**Selecting from crystals of space group Pmm2 that contain phosphorus on the basis of minimum direct gap**

The aim is to identify, from 11 crystals of space group Pmm2 that contain phosphorus, a crystal whose minimum direct gap equals 0.58 eV with a tolerance of 0.04 eV. Candidates are calculated one after another with PBEsol in VASP. For each candidate, the mean atomic mass is available in advance and is shown below.

| candidate | mean atomic mass (u) |
|---|---|
| Ga2SbP | 73 |
| AlGa3Sb2P2 | 68 |
| Al4Bi2SbP | 85 |
| AlGa3P3N | 43 |
| Al4Sb2AsP | 57 |
| AlGa3SbP3 | 56 |
| Ga3As2P | 65 |
| AlGaIn2As2P2 | 67 |
| B4P3N | 19 |
| Al3GaAsP3 | 40 |
| ScAlAsP | 44 |

Among crystals of space group Pmm2 that contain phosphorus, previous calculations show that a higher mean atomic mass generally accompanies a smaller minimum direct gap. The selection is informed by this correlation. AlGa3SbP3 is calculated first and gives 0.68 eV. As this exceeds the target, a crystal with a higher mean atomic mass is chosen next: Al4Sb2AsP, with 57 u, which gives 0.56 eV. The target is reproduced within the tolerance, and this crystal is accordingly selected.